The question is which biaxial strain in the (0001) plane gives MgZrGe2O5 (P3m1) a band gap of 1.33 eV, with a tolerance of 0.01 eV. Runs with r2SCAN+rVV10 in the unnamed code settle it. Our calculations admit no settings other than -0.75, 0, +0.75 and +1.5 %.

The search opens with a run at 0 %. It yields 1.30 eV. The value falls short of the target, and one point alone gives no direction. We therefore run at +1.5 % and find 1.36 eV. Drawing a straight line through the last two results, we expect the target at about +0.75 %. The nearest setting we can use is +0.75 %, which yields 1.33 eV. The result is close enough to the target of 1.33 eV, so no further run is needed.